This section finds the strain along [110] under uniaxial stress at which Rb2SnCl6 (Fm-3m) has a volume per atom of 29.477 Å³, within 0.040 Å³. The runs use r2SCAN in the unnamed plane-wave code. The calculations cover only the settings -3, -1.5, 0, +1.5 and +3 %.

The first setting is −1.5 %. It gives 29.080 Å³. The result so far is too low. Since stretching a crystal usually gives it more volume, the next setting is +1.5 %. It gives 29.504 Å³. The result is close enough to the target. The search took two runs.